Finding a crystal with a given minimum direct gap among crystals that contain silicon

Which of 13 crystals that contain silicon has a minimum direct gap of 0.5 eV, within 0.1 eV? We calculate the minimum direct gap with PBEsol in Elk 10.4.9, one candidate at a time. The structures were not relaxed with the method used for these calculations. They come from an earlier relaxation with r2SCAN. The mean atomic mass of each candidate is already known and is listed below.

```
candidate,structure,mean atomic mass (u)
SiC,P-6m2,20.0
Si7Ge,P-43m,33.7
HfSi2GeO8,Immm,36.3
Si2Sn,I-4m2,58.3
SiGeO4,Cmmm,27.5
TiSiO4,Cmmm,23.3
SrSiO3,cubic perovskite,32.7
SiC,wurtzite,20.0
SiGe,wurtzite,50.4
Si4Ge3Sn,Pmm2,56.1
SiO2,Fd-3m,20.0
SiGe,zinc blende,50.4
SiGe,R-3m,50.4
```

Among crystals that contain silicon, a higher mean atomic mass has mostly gone with a smaller minimum direct gap in earlier results. This guides which candidate to try next.

1. The search begins with SiC (P-6m2), for which the minimum direct gap is 2.8 eV.
2. Because the last result is too high, the next choice is HfSi2GeO8, a crystal with a higher mean atomic mass (36.3 u). It gives 2.5 eV.
3. The value is too high. SiGe (wurtzite), whose mean atomic mass is higher at 50.4 u, comes next and gives 0.4 eV.

That is within the tolerance, so the search ends with this crystal.